Which of 11 crystals that contain magnesium has a refractive index of 1.809, within 0.020? The refractive index is calculated with r2SCAN in the unnamed code, one candidate at a time. Below is the band gap of each candidate, taken from earlier calculations.

```
candidate        band gap (eV)
MgZnS2 (R3m)              3.01
MgGa2O4 (R3m)             3.31
MgF2 (rutile)             8.07
MgZnO2 (R3m)              1.99
CaMgC2O6 (R-3)            5.87
MgZnSe2 (R3m)             2.24
MgC2 (rutile)             2.91
MgAlGaO4 (Cm)             3.98
MgZn2O3 (P3m1)            1.70
Mg2AlGa3O8 (Cm)           3.63
Mg2Al3GaO8 (Cm)           4.85
```

Earlier data on crystals that contain magnesium show that the refractive index is mostly lower where the band gap is larger. This holds for crystals that contain magnesium and directs the search.

For Mg2Al3GaO8, the first candidate, the refractive index comes out as 1.758. The target lies above this value, so Mg2AlGa3O8, at a smaller band gap of 3.63 eV, is calculated next: 1.845. A linear estimate from the last two results gives a band gap of about 4.13 eV. Of the remaining candidates, MgAlGaO4 (3.98 eV) is closest. It yields 1.804. This crystal satisfies the target, and no further candidates are needed.